The aim is to find, among 9 crystals that contain nitrogen, one with a minimum direct gap of 0.41 eV to within 0.10 eV. Each candidate is calculated in turn with WC in ABINIT 10.8.3. Before these calculations, all structures were relaxed with a different method, PBEsol. The known mean atomic mass of all candidates is listed in the following table.

```
candidate  structure  mean atomic mass (u)
GaInN2          C2/m                    53
ScInN2          C2/m                    47
Sc4AlN5         Immm                    28
Al2GaInN4      P-42m                    37
AlBN2          P-4m2                    16
Mg3H3N         Pm-3m                    13
MgSiN2         I-42d                    20
GaAlN2          P3m1                    31
Ga3AlN4         P3m1                    37
```

The choice is guided by earlier results for crystals that contain nitrogen: where the mean atomic mass is higher, the minimum direct gap is mostly smaller. The calculation for AlBN2, the first candidate, yields a minimum direct gap of 2.98 eV. To bring the value down, the next candidate has a higher mean atomic mass. This is ScInN2 at 47 u, giving 1.44 eV. Since the value is above the target, we turn to GaInN2, with a higher mean atomic mass of 53 u. It returns 0.46 eV. This is within the tolerance, so this crystal is the one sought.